This search concerned the pressure needed for YScAl2O6 (P-3m1) to reach a band gap of 3.909 eV, within 0.020 eV. The band gap was calculated with PBE, using ABINIT. Runs were possible at 0, 2.5, 5 and 10 GPa and at no intermediate or further settings.

The search began at 0 GPa, which gave 3.809 eV. Since the first run was at the limit of the range and gave too low a value, every remaining candidate lay on one side of it. The following run used 2.5 GPa and returned 3.896 eV. The search was therefore finished, having reached 3.909 eV within the tolerance.